The task was to find which of 13 crystals that contain zinc has a maximum zone-centre phonon frequency without LO shift of 654.43 cm⁻¹, within 20.00 cm⁻¹. The maximum zone-centre phonon frequency without LO shift was calculated for one candidate at a time with SevenNet-0 in SevenNet 0.13.0. Previously calculated bulk moduli of the candidates are listed below.

| candidate | bulk modulus (GPa) |
|---|---|
| ZnGeAsP (R3m) | 57.8 |
| MgZnHg2Te4 (Pmm2) | 36.9 |
| Mg6ZnSe7 (R-3m) | 67.9 |
| ZnIn4SnN6 (Cm) | 120.3 |
| ZnHg2S3 (P3m1) | 51.5 |
| ScZnAlO4 (R3m) | 166.3 |
| Mg4Zn3O7 (R-3m) | 152.3 |
| HfZn2PbO6 (R3) | 140.8 |
| ZnSiO3 (Pnma) | 225.0 |
| MnZn4S5 (P6_3mc) | 65.2 |
| LiZnPO4 (Pnma) | 93.7 |
| MgZnNF (P-6m2) | 113.6 |
| ZnAg2PbS4 (I-42m) | 56.8 |

The candidates were ordered using a trend found in earlier results for crystals that contain zinc: those with a higher bulk modulus mostly had a higher maximum zone-centre phonon frequency without LO shift. The initial candidate, ZnSiO3, yielded a maximum zone-centre phonon frequency without LO shift of 837.14 cm⁻¹. Since the value exceeded the target, ScZnAlO4 was chosen for its lower bulk modulus of 166.3 GPa. The result was 674.01 cm⁻¹. This crystal satisfied the criterion, and the search was closed.